Screening of crystals of space group Amm2 that contain oxygen for a chosen effective electron mass

The aim is to identify, among 8 crystals of space group Amm2 that contain oxygen, one with an effective electron mass of 0.361 mₑ (within 0.020 mₑ), calculating candidates one after another with PBEsol+U in SIESTA 5.4.2. Structural relaxation had been carried out separately with r2SCAN, prior to the calculations reported here.

Earlier calculations provide the band gap of each candidate, as given in the table below.

| candidate | band gap (eV) |
|---|---|
| HfTiSn2O6 | 1.986 |
| BaSn2PbO6 | 0.870 |
| Ba2SrTi3O9 | 2.322 |
| SrCa2Ti3O9 | 2.385 |
| ZnCuSn4O10 | 1.099 |
| ZnCdSn4O10 | 0.677 |
| MgZnSn4O10 | 1.385 |
| SrTi3Pb2O9 | 2.378 |

For crystals of space group Amm2 that contain oxygen, earlier results indicate that the effective electron mass is mostly larger where the band gap is larger. This relation was used to choose candidates. To begin, SrCa2Ti3O9 is taken, giving an effective electron mass of 0.729 mₑ. Too high. A crystal with a smaller band gap is chosen, MgZnSn4O10 (1.385 eV), and gives 0.239 mₑ. Below target. Next is HfTiSn2O6, chosen for its larger band gap (1.986 eV), with the result 0.361 mₑ. The search thus ends with this crystal, which meets the target within the tolerance.